### Searching crystals of three elements for a target maximum zone-centre phonon frequency without LO shift

Goal: a maximum zone-centre phonon frequency without LO shift of 127 cm⁻¹, within 20 cm⁻¹, among 10 crystals of three elements. Candidates are calculated singly with SevenNet-0 in SevenNet 0.13.0.

Table: volume per atom for each candidate, taken from earlier calculations.

```
candidate         structure  volume per atom (Å³)
ScTaCo2              P4/mmm                 14.91
ZnGeTe2                R-3m                 25.61
PrMg2Al2             P4/nmm                 23.53
BaTiO3     cubic perovskite                 13.14
CuPd2Sn             Heusler                 15.82
Ca2Sc2O5               Ima2                 13.97
Ni3Si5P                P3m1                 13.38
Sn3PbO8                Cmmm                 13.09
Sr2MoO4              I4/mmm                 14.96
Al4CuIr                I422                 15.35
```

The choice of candidate rests on a trend from earlier results for crystals of three elements. Those with a larger volume per atom mostly show a lower maximum zone-centre phonon frequency without LO shift.

For the first candidate, Ni3Si5P, the result is 370 cm⁻¹. Too high, so we move to a larger volume per atom. For CuPd2Sn, with 15.82 Å³, the result is 133 cm⁻¹. Its value matches the target of 127 cm⁻¹ within the tolerance, so this is the crystal we were looking for.